Searching crystals that contain tantalum for a chosen formation energy

This search goes through 14 crystals that contain tantalum to find a formation energy of -2.75 eV/atom, within 0.10 eV/atom. One candidate is calculated at a time, using r2SCAN in the unnamed code. The mean atomic mass is already known for every candidate:

```
candidate     structure  mean atomic mass (u)
Hf3TaC4           Pm-3m                    96
TaVN2               P-6                    65
Sc2Ta2GaAs         F222                    99
TaRuGe           P4/nmm                   118
TaSn2BiO6          Amm2                    72
TaW2C              R-3m                   140
Ta2V2Si4As3P       I4mm                    69
Sr2TaAlO6         Fm-3m                    48
TaNbW2           P4/mmm                   160
TaW               Fd-3m                   182
Ta3W2            I4/mmm                   182
TaFeRu2         Heusler                   110
TaSi2Ge2C          P3m1                    66
HfTaMo4            Cmmm                   124
```

The search relies on a trend seen in earlier results for crystals that contain tantalum. Those with a higher mean atomic mass mostly have a higher formation energy. The first candidate is TaRuGe. Its formation energy comes out as -0.32 eV/atom. The result is above the target. A crystal with a lower mean atomic mass is next, Sr2TaAlO6 at 48 u, and it gives -3.37 eV/atom. A linear estimate through the last two points gives a mean atomic mass of about 62 u. The nearest candidate still untried is TaVN2, at 65 u, and it gives -1.28 eV/atom. Given the rule of the search and the results of three runs, the wanted mean atomic mass should be between 48 u and 65 u. No candidate that has not yet been tried has a value in that span, so the search ends without a match. The best result was -3.37 eV/atom, for Sr2TaAlO6.